### Tuning the Drude plasma energy of TiC (rock salt) by share of Ti replaced by V

For TiC (rock salt), we look for the share of Ti replaced by V that gives a Drude plasma energy of 6.3 eV, accepting a deviation of 0.1 eV. The runs are done with VASP at the PBEsol level. Keep in mind that calculations are possible at 0, 33.3, 66.7 and 100 % and at no other settings.

We start at 0 % and obtain 3.6 eV. The first run used a setting at one end of the available range, and its result came out too low. Only settings on one side are left to try, so the next run uses 66.7 %. It gives 5.0 eV. Since the last step moved toward the target but fell short, we continue in the same direction to 100 %, which yields 6.2 eV. With 6.2 eV at 100 %, the target of 6.3 eV is reached. In total, three runs were needed.

The following table summarises the runs in the sequence in which they were performed.

```
share replaced (%)  Drude plasma energy (eV)
0                                        3.6
66.7                                     5.0
100                                      6.2
```